**Determination of the strain along [0001] under uniaxial stress giving a set minimum direct gap for Sc2AlBiO6 (R3)**

For Sc2AlBiO6 (R3), which strain along [0001] under uniaxial stress gives a minimum direct gap of 2.58 eV within 0.01 eV? Calculations with WC in SIESTA decide. The admissible settings are -2, -1, 0, +1 and +2 %, and no others.

The first run is at 0 % and gives 2.47 eV.

Since the value is too low and one run cannot show the direction, the next run is at +1 %. It gives 2.53 eV.

A straight line through the last two runs reaches the target at about +1.8 %. The nearest available setting is +2 %, which gives 2.58 eV.

The result lies within the tolerance around the target 2.58 eV. The search stops after three runs.